**Adjusting pressure to reach a target minimum direct gap in AlB3N4 (Imm2)**

The aim is to find the pressure at which the minimum direct gap of AlB3N4 (Imm2) reaches 2.68 eV, within 0.01 eV, using revPBE+D3(BJ) calculations in SIESTA 5.4.2. All structures come from an earlier relaxation with PBE+D3(BJ). Runs are possible only at the following settings: 0, 0.5, 1, 1.5 and 2 GPa.

The search begins at 0 GPa, which gives 2.86 eV. Starting from an end setting gave a result that is too high. The search therefore proceeds in the one direction left open, to 0.5 GPa, where the result is 2.80 eV. A straight line through the last two runs reaches the target at about 1.50 GPa. The nearest available setting is 1.5 GPa, which gives 2.68 eV. The search is complete after three runs, since the value meets the tolerance.